**Finding the pressure that gives TiTaVGe3 (Imm2) a chosen lattice parameter c**

The task is to find the pressure at which TiTaVGe3 (Imm2) has a lattice parameter c of 10.59 Å, within 0.02 Å. Calculations with MACE-MPA-0, run in MACE, provide the answer. The available runs cover 0, 5, 10 and 15 GPa and nothing in between.

We start at 0 GPa and obtain 10.90 Å.

So far the result is too high, and pressure usually shortens the lattice parameters. That points the search toward 10 GPa, where the value becomes 10.67 Å.

The last two results, joined by a straight line, suggest about 13.5 GPa. At 15 GPa, the nearest setting on offer, the value is 10.58 Å.

This result falls inside the tolerance, and the search stops here.